## On the biaxial strain in its plane required for a given maximum atomic spin moment in NiO (single layer)

The aim is to find the biaxial strain in its plane at which NiO (single layer) has a maximum atomic spin moment of 1.000 μB, to within 0.007 μB. Calculations were carried out with PBE in VASP. Results can be obtained at -2, -1, 0, +1 and +2 %, but not at intermediate or further settings.

At −2 %, the initial calculation yields 0.860 μB.

The value from the first run, taken at an end of the range, was too low. Since the search cannot go further in that direction, it proceeds to 0 %, where the value is 0.925 μB.

From a linear estimate based on the last two runs, about +2.3 % is expected to give the target. The calculation is therefore run at +2 % and returns 1.004 μB.

The tolerance is satisfied with this run, which concludes the search after three runs.